We look for the pressure at which BaS (rock salt) has a density of 4.87 g/cm³. A deviation of up to 0.02 g/cm³ is accepted. The calculations use WC in SIESTA 5.4.2. The only settings that can be computed are 0, 1.5, 3 and 6 GPa.

The first setting tried is 1.5 GPa. The calculation gives 4.56 g/cm³. The last value was too low. It is known that pressure raises the density. We therefore try 6 GPa. With this setting the result is 4.88 g/cm³. The result falls inside the tolerance. The search is complete.